# Finding the biaxial strain in the (001) plane that gives Hf2TiN3 (Immm) the wanted volume per atom

At which biaxial strain in the (001) plane does the volume per atom of Hf2TiN3 (Immm) reach 11.31 Å³, within 0.02 Å³? We answer this with calculations using PBE in VASP. The available settings are -1.6, -0.8, 0, +0.8 and +1.6 %, and runs can only be done at these values.

At 0 %, the first calculation gives 11.08 Å³.
So far the value is too low. Here some physics helps: stretching a crystal usually gives it more volume. Following that, we try +0.8 % and get 11.20 Å³.
A straight line through the last two runs reaches the target at about +1.53 %. The nearest setting available is +1.6 %, and it gives 11.31 Å³.
That is close enough to the target of 11.31 Å³, so the search stops here after three runs.